The aim is to find, among 11 crystals that contain gallium, one whose band gap is 1.358 eV within 0.080 eV. Candidates are done one at a time, with PBE in the unnamed plane-wave code.

The candidates and their formation energies from earlier calculations are listed in the table.

| candidate | structure | formation energy (eV/atom) |
|---|---|---|
| Al2Ga3Co5 | R-3m | -0.39 |
| ScGa5Co | P4/mmm | -0.44 |
| Ga2SbAs | P3m1 | -0.21 |
| Al5Ga4In3As12 | P1 | -0.36 |
| LaY2GaO6 | P3m1 | -2.85 |
| NaGaF4 | I-4m2 | -2.57 |
| AlGa4In3As8 | Pm | -0.31 |
| Y2AlGaN4 | P3m1 | -0.99 |
| Al2Ga2AsP3 | Fmm2 | -0.50 |
| GaAlP2 | Cm | -0.53 |
| Li2GaInO4 | P-3m1 | -1.66 |

For crystals that contain gallium, earlier results link formation energy and band gap. A higher formation energy usually comes with a smaller band gap. The next candidate is chosen on this basis.

The search starts with Al5Ga4In3As12, whose band gap is 0.563 eV. This is below the target. A candidate with a lower formation energy is needed, and Y2AlGaN4 (-0.99 eV/atom) is chosen. It gives 1.175 eV. Since this falls short of the target, the search moves to a lower formation energy. Li2GaInO4 has -1.66 eV/atom and gives 2.048 eV. The expected range for the formation energy is -1.66 eV/atom to -0.99 eV/atom. It follows from the results so far and the rule that guided the search. No untried candidate lies inside it. The closest result was Y2AlGaN4's, at 1.175 eV. The search ends here.